Matching a wanted effective electron mass among crystals that contain aluminium

Among 13 crystals that contain aluminium, we look for one whose effective electron mass is 0.42 mₑ, give or take 0.05 mₑ, using LDA in GPAW 26.7.0 to calculate one candidate after another. Before these calculations, the crystal structures were relaxed with PBEsol.

From earlier calculations, the band gap of each candidate is already known:

| candidate | structure | band gap (eV) |
|---|---|---|
| ScAlN2 | P-4m2 | 2.044 |
| AlGa3InAs5 | C2 | 0.305 |
| AlInCu2Te4 | I-4 | 0.434 |
| MgAl4HgO8 | F-43m | 2.492 |
| ScAlO3 | R32 | 4.302 |
| Al6AsP5 | P3m1 | 1.221 |
| InAlN2 | Pmc2_1 | 1.381 |
| Al2Te3 | R3 | 0.561 |
| LiAlCd2Te4 | I-42m | 1.427 |
| AlGaIn2O6 | Cm | 1.412 |
| SrZrAl2O6 | I-42m | 2.801 |
| AlGa2N3 | R3 | 2.749 |
| Y3Al2InN6 | P31m | 1.208 |

A pattern from earlier results for crystals that contain aluminium helps here: those whose band gap is larger mostly have an effective electron mass that is larger. The first candidate is AlGa3InAs5, with an effective electron mass of 0.02 mₑ. The value is below the target, so the next choice is LiAlCd2Te4, with a larger band gap of 1.427 eV, and it gives 0.13 mₑ. A straight line through the last two results puts the target at a band gap of about 4.385 eV. Of the crystals left, ScAlO3 comes nearest, at 4.302 eV, and gives 1.79 mₑ. A straight-line estimate from the last two runs calls for a band gap of around 1.929 eV. Next comes ScAlN2, the nearest remaining candidate at 2.044 eV, which gives 0.62 mₑ. Across four runs, the results and the guiding rule narrowed the likely band gap of the wanted crystal to between 1.427 eV and 2.044 eV. Yet the list of untried candidates holds none in that range. The search therefore closes with ScAlN2 as the closest result, at 0.62 mₑ.